Finding the biaxial strain in the (001) plane that gives MgHgS2 (P-4m2) a chosen volume per atom

We asked at which biaxial strain in the (001) plane the volume per atom of MgHgS2 (P-4m2) reaches 23.81 Å³, to within 0.02 Å³, and answered this with PBEsol calculations in VASP 6.6.1. The setting can take only the values -2, -1, 0, +1 and +2 %, and no other values were available for the calculations.

The first run, at 0 %, gives 23.91 Å³. At this point the value is too high. It is known that stretching a crystal usually gives it more volume. Following this, we chose −2 %, which gives 23.68 Å³.

The linear estimate based on the last two runs is about −0.9 %. At −1 %, the nearest setting available, the result is 23.80 Å³. With this, the target of 23.81 Å³ is met within the tolerance, and the search is finished after three runs.

All of the runs described in this section are summarized below, in the sequence in which they were performed.

<table>
<tr><th>strain (%)</th><th>volume per atom (Å³)</th></tr>
<tr><td>0</td><td>23.91</td></tr>
<tr><td>−2</td><td>23.68</td></tr>
<tr><td>−1</td><td>23.80</td></tr>
</table>